Tuning the density of NbRuO4 (Cmmm) through the strain along [100] under uniaxial stress

The density of NbRuO4 (Cmmm) should come to 6.23 g/cm³, within 0.01 g/cm³. I searched for the strain along [100] under uniaxial stress that does this, using PBE in the unnamed code. We can only run it at -0.8, 0, +0.8 and +1.6 %.

At +0.8 %, the result was 6.20 g/cm³. We are too low at this point. It is known that stretching a crystal usually lowers its density. That points to -0.8 %, which gives 6.26 g/cm³.

A straight line through the last two runs reaches the target at about 0.00 %. The nearest available setting is 0 %. It gave 6.23 g/cm³. This lies within the tolerance of the target. The search took three runs.